Which pressure gives Ba2TiNbO6 (P4/mmm) a volume per atom of 12.718 Å³, to within 0.030 Å³? This is determined by calculations with PBEsol in the unnamed plane-wave code. The choice of setting is restricted to 0, 2.5, 5, 7.5 and 10 GPa.

The search begins at 2.5 GPa, which gives 12.867 Å³. The result so far is too high, and pressure lowers the volume per atom. This points to 5 GPa. Result: 12.705 Å³. This is within the tolerance, and the search ends after two runs. An interpolation between the runs gives about 4.80 GPa for exactly 12.718 Å³.